**HfSiC2 (P6_3mc): in-plane stress against biaxial strain in the (0001) plane**

We look for the biaxial strain in the (0001) plane at which HfSiC2 (P6_3mc) has an in-plane stress of -2.377 GPa. A deviation of up to 0.500 GPa is accepted. Each run is a SevenNet-0 calculation with SevenNet. Only the settings -1.6, -0.8, +0.8 and +1.6 % are available for runs.

We start at -1.6 %. The result is -4.996 GPa. So far the result is too low. From physics, more stretching needs more tensile stress. The next setting is chosen on the side this points to. -0.8 % gives -2.398 GPa. This value is close enough to the target of -2.377 GPa. The search took two runs.